The question addressed here is what biaxial strain in the (010) plane gives NiSbTe4 (P2/m) a strain normal to the plane of 0.61 %, to within 0.10 %. Each step is a calculation with LDA, carried out in CP2K. The available settings are limited to -1.6, -0.8, +0.8 and +1.6 %.

The search begins at −1.6 %, which yields 1.24 %. It is known that a crystal that is stretched in a plane usually gets thinner across it. As the value at this point was too high, −0.8 % was chosen next and returned 0.59 %. The value is accepted, being within the tolerance, and the search ends.